At what share of As replaced by Sb does AlAs (zinc blende) reach a transverse speed of sound of 3.05 km/s, within 0.03 km/s? Calculations with PBEsol in VASP can answer that, as follows. The set of settings is fixed at 0, 25, 50, 75 and 100 %, and runs outside that set are not possible.

Starting at 0 %, the calculation gives 3.27 km/s. The first run used a setting at one end of the range, and its value came out too high. That leaves only the settings on one side, so the next run uses 50 %. It gives 2.88 km/s. From a straight line through the two most recent results, the target should be at about 28 %. The run at 25 %, as close as possible to that, gives 3.06 km/s. That counts as a match for the target, and the search is finished after three runs.